**Screening of crystals that contain niobium for a chosen formation energy**

Which of 12 crystals that contain niobium reaches a formation energy of −1.160 eV/atom? A deviation of up to 0.100 eV/atom is accepted. The candidates are calculated one after the other, using MACE-MPA-0 in MACE.

For each candidate, the mean nearest-neighbour distance was calculated earlier. The table below collects these values.

```
candidate        structure  mean nearest-neighbour distance (Å)
TiNbN2                P3m1                               1.9576
Zr2NbSiO8            P-4m2                               1.9773
Nb2Sn2Pb4O13          Imm2                               2.0990
ZrNb5N6              P-6m2                               2.2233
Ta3Nb2VN3               Cm                               2.1136
Ta2NbCo12Mo           Imm2                               2.4930
ScNbIr6B             F-43m                               2.2471
Nb2AgRu             P4/mmm                               2.7887
NbP                WC type                               2.5182
KLaHfNbO6            F-43m                               2.2040
NbPdSi               P-62m                               2.5105
NbFeSb        half-Heusler                               2.5518
```

For crystals that contain niobium, earlier results link the mean nearest-neighbour distance to the formation energy. A larger mean nearest-neighbour distance mostly means a higher formation energy. Candidates are chosen accordingly.

The first candidate is NbP. Its formation energy comes out as −1.006 eV/atom. The last result is too high. A crystal with a smaller mean nearest-neighbour distance is next. This is Ta2NbCo12Mo, with a mean nearest-neighbour distance of 2.4930 Å. It gives −0.158 eV/atom. Against expectation, Ta2NbCo12Mo moved the result away from the target. The mean nearest-neighbour distance does not explain everything. Since the value is too high, ZrNb5N6 follows. Its mean nearest-neighbour distance of 2.2233 Å is smaller. The calculation gives −1.205 eV/atom. The tolerance is met. This crystal is the result of the search.